The question was which of 11 crystals of four elements had a volume per atom of 14.150 Å³, within 0.700 Å³. The volume per atom was calculated with r2SCAN in the unnamed code, one candidate at a time. Already known for all candidates was the mean atomic mass, as shown in the following table.

```
candidate           mean atomic mass (u)
Ga3InSb2As2 (Fmm2)                 89.67
Ba2InAsO6 (P4/mmm)                 56.04
Al2SiGeO7 (Cm)                     24.24
ScAlSi2O7 (C2)                     21.83
CdCu2SiS4 (Pmn2_1)                 49.48
Sr2H3Se6N (P-62m)                  55.51
ZrHfTi2W8 (P3m1)                  153.01
GaInB2N4 (P3m1)                    32.77
Ca2LaRuO6 (R-3)                    41.61
CaZnNiP2 (I-4m2)                   45.22
K3PSe2S2 (Fmm2)                    46.29
```

For crystals of four elements, earlier work had found that the volume per atom tended to be larger when the mean atomic mass was higher. This served as a guide in choosing candidates.

For ZrHfTi2W8, the first candidate, the volume per atom was 17.784 Å³. This was too high, so a crystal with a lower mean atomic mass was taken next: Ga3InSb2As2, whose mean atomic mass was 89.67 u. It gave 27.142 Å³. The calculation for Ga3InSb2As2 went against the rule of thumb and led away from the target. Evidently more than the mean atomic mass mattered. The search went on. Since the result was too high, the search moved to ScAlSi2O7, a crystal with a lower mean atomic mass of 21.83 u. Its value was 10.429 Å³. A linear estimate from the last two results placed the target near a mean atomic mass of 36.93 u. The closest remaining candidate was GaInB2N4, with 32.77 u, which gave 9.504 Å³. Contrary to the rule of thumb, GaInB2N4 gave a value further from the target. The mean atomic mass was thus not the only factor, and the search continued. As the value was below the target, Ba2InAsO6 was calculated next, having a higher mean atomic mass, 56.04 u. It gave 13.694 Å³. This result met the target of 14.150 Å³ within the tolerance, so the crystal sought had been identified after five runs.